Which of the crystals that contain zirconium has the longitudinal speed of sound we want

Which of these 12 crystals that contain zirconium has a longitudinal speed of sound of 5.9 km/s, within 0.1 km/s? We find out by running PET-OMat-S in UPET on one candidate at a time. Here is the mean nearest-neighbour distance for each candidate, taken from earlier calculations.

| candidate | mean nearest-neighbour distance (Å) |
|---|---|
| Zr2Pd (I4/mmm) | 2.9106 |
| ZrIrMo2Si4 (Pm) | 2.4925 |
| Zr3HfO8 (Immm) | 2.1040 |
| ZrFe6Si6 (P6/mmm) | 2.4121 |
| Zr2NbCN2 (P-3m1) | 2.2833 |
| ZrCuSn2 (P4/nmm) | 2.8210 |
| Zr3Ti3SiGe2 (P-62m) | 2.6899 |
| ZrHf6C4N3 (R3m) | 2.2831 |
| ZrHfN2 (P4/mmm) | 2.2821 |
| ZrHfAlAsTe2 (P-4m2) | 2.8677 |
| Zr4NiPd3Sn4 (P-43m) | 2.7063 |
| ZrHfN2 (P4/nmm) | 2.2485 |

We lean on a trend from earlier results. In crystals that contain zirconium, the ones with a larger mean nearest-neighbour distance mostly show a lower longitudinal speed of sound, and that tells us where to look.

Our first calculation, for ZrHfN2 (P4/mmm), gives a longitudinal speed of sound of 6.4 km/s. Since we're above the target, we try ZrIrMo2Si4, with its larger mean nearest-neighbour distance of 2.4925 Å. It gives 5.9 km/s. This crystal meets 5.9 km/s, and we need to look no further.